For Ge3SnTe2Se2 (Pm), the aim is a density of 5.81 g/cm³, within 0.01 g/cm³. The question is what biaxial strain in the (001) plane gets there, and rev-vdW-DF2 calculations in VASP 6.6.1 answer it. Not every setting is open to calculation. Runs can be carried out at -1.5, -1, -0.5 and 0 % only.

The first run, at 0 %, gives 5.78 g/cm³. It is well established that stretching a crystal usually lowers its density. Given that the current value is too low, -1 % is the natural next choice, and it yields 5.86 g/cm³.

Drawing a straight line through the last two results points to roughly -0.37 %. The closest setting on offer, -0.5 %, yields 5.81 g/cm³. Close enough: the search is complete.